Finding the share of Ga replaced by Al that gives GaInAsP (P3m1) a chosen lattice parameter c

We want to find the share of Ga replaced by Al at which GaInAsP (P3m1) has a lattice parameter c of 6.7395 Å, give or take 0.0020 Å. To do so, we run calculations with PBE+D3(BJ) in VASP 6.6.1. The calculations can only be carried out at a fixed set of settings, namely 0, 33.3, 66.7 and 100 %.

A first calculation at 33.3 % yields 6.7565 Å. That is too high, and a single run does not show which way to move, so a second run is made at 0 %. It gives 6.7697 Å. Drawing a straight line through the two most recent results points to about 76 %. We take the closest setting, 66.7 %, and get 6.7476 Å. If the result changed in a straight line, the target would lie at about 91 %. The run at 100 %, the nearest available setting, gives 6.7382 Å. The value now falls within the accepted range around the target, so the search is complete after four runs.